At which biaxial strain in the (0001) plane does the phonon-limited electron mobility at 300 K normal to the strained plane of MgZnSeS (P3m1) reach 302.7 cm²/(V s), within 2.0 cm²/(V s)? PBEsol calculations in Quantum ESPRESSO are used to find out. The mobility also draws on other calculations: HSE06 bands from VASP, and GGA electron–phonon couplings from Quantum ESPRESSO. Runs are restricted to -1.5, -1, -0.5 and 0 %, with no intermediate settings possible.

The search begins at −1 %, with a result of 315.6 cm²/(V s).

The value is too high, but a single point gives no direction. At −1.5 % the result is 325.7 cm²/(V s).

The last two runs, joined by a straight line, point to about −0.36 %. At −0.5 %, the nearest setting available, the result is 303.8 cm²/(V s).

This meets the target within the tolerance, which ends the search.